**Searching crystals of four elements for a given elastic constant C33**

I wanted one of 13 crystals of four elements with an elastic constant C33 of 45.55 GPa, within 10.00 GPa. The candidates were calculated one by one with MACE-MPA-0 in MACE.

These are the volume per atom values from earlier calculations, one per candidate:

```
candidate   structure  volume per atom (Å³)
Hf3Nb2MoN6      P-3m1                  11.3
LuYSc2O6           R3                  13.1
Li2NbOsS6         R-3                  17.9
ZnAl2SnO6       P-6m2                  11.7
Mg2Zn3CdS6       P3m1                  22.2
Sr2TaAlO6      P4/mmm                  12.4
KLaRu2O6       P4/mmm                  12.8
Mn3Co3AsP2      P-62m                  12.0
TiWSiC            R3m                  12.9
Mg2ZnHgTe4      I-42m                  34.0
LaAl2BiO6      P4/mmm                  11.1
Sc2CoSnO6       P-6m2                  12.4
La2ScGaO6         R-3                  12.8
```

Among crystals of four elements, the earlier data show volume per atom and elastic constant C33 mostly moving in opposite directions: a larger volume per atom usually means a lower elastic constant C33. The choice of candidates follows that. The first calculation is for Sc2CoSnO6. It gives 182.88 GPa. That's too high, so next is a crystal with a larger volume per atom: Mg2Zn3CdS6, at 22.2 Å³. It gives 107.57 GPa. Too high. Moving to a larger volume per atom, the next candidate is Mg2ZnHgTe4 (34.0 Å³), which gives 48.56 GPa. It's within the tolerance, so this is the one. Total: three runs.